### Crystals of space group R3 with a target band gap: a computational search

The aim is to find, among 13 crystals of space group R3, a crystal whose band gap equals 3.134 eV to within 0.100 eV. Candidates are evaluated successively by LDA calculations with VASP 6.6.1. Previously calculated values of the volume per atom are available for all candidates and are reported in the table that follows.

\begin{tabular}{lr}
\hline
candidate & volume per atom (Å³) \\
\hline
Ag2BiSbO6 & 13.398 \\
Fe4Si3Sn & 11.670 \\
LuGaIn2O6 & 11.712 \\
Sc2TiGeO6 & 11.386 \\
Al4Ni3Pt & 12.389 \\
Sc2TiZnO6 & 10.650 \\
Zn4CdSnO6 & 12.747 \\
LiNb2AgO6 & 11.286 \\
Si11Ge & 19.963 \\
Al3Ga3WO12 & 9.337 \\
Zr3Si3N8 & 11.448 \\
Li2NbOsS6 & 16.765 \\
HfTiPd2O6 & 11.151 \\
\hline
\end{tabular}

Earlier results for crystals of space group R3 show that those with a larger volume per atom mostly have a smaller band gap. This tendency guides the choice of candidates.

For the first candidate, LuGaIn2O6, the calculation yields 2.316 eV.

With the result too low, Al3Ga3WO12 is selected for its smaller volume per atom (9.337 Å³). Its calculated value is 3.072 eV.

This crystal is therefore the one sought, and the search ends after two runs.